## Finding the strain along [100] under uniaxial stress that gives CaGaPt (Pnma) a chosen uniaxial stress

For CaGaPt (Pnma), we search for the strain along [100] under uniaxial stress that gives a uniaxial stress of −1.8 GPa within 0.2 GPa. The calculations use PBEsol in the unnamed code. Calculations are possible at -2, -1, +1 and +2 % and at no intermediate or further settings.

We start at −1 % and obtain −0.8 GPa. So far the result is too high, and more stretching needs more tensile stress. The search therefore continues with −2 % and obtains −1.7 GPa. The result meets the target within the tolerance, and the search stops after two runs.